We want to find, among 10 crystals of four elements, one with a formation energy of −1.198 eV/atom (within 0.080 eV/atom). Each candidate is calculated in turn using PBE in Quantum ESPRESSO 7.5. The mean nearest-neighbour distance values below come from earlier calculations, one for each candidate.

```
candidate    structure  mean nearest-neighbour distance (Å)
K4MnPtF12         R-3m                                2.135
LiYTeO            P3m1                                2.185
SrZnNF          P4/nmm                                2.303
La2ZnNiS6          R-3                                2.447
ScIr6AsP3          P-6                                2.336
LaCoNiGe2       P4/nmm                                2.552
TaNbAsP           Imm2                                2.562
Ba4Ti5PbO15     P4/mmm                                2.166
NiPd3Si2Ge2         Pm                                2.426
TiAlPtW           P4mm                                2.705
```

Earlier results show that, for crystals of four elements, those with a larger mean nearest-neighbour distance mostly have a higher formation energy. The choice of candidates follows this.

Starting with TaNbAsP, the calculated formation energy is −0.799 eV/atom.

Since the result is too high, I moved to a crystal with a smaller mean nearest-neighbour distance, namely La2ZnNiS6 (2.447 Å), which gives −1.175 eV/atom.

With this result the crystal counts as a match for −1.198 eV/atom, and no further candidates need to be checked.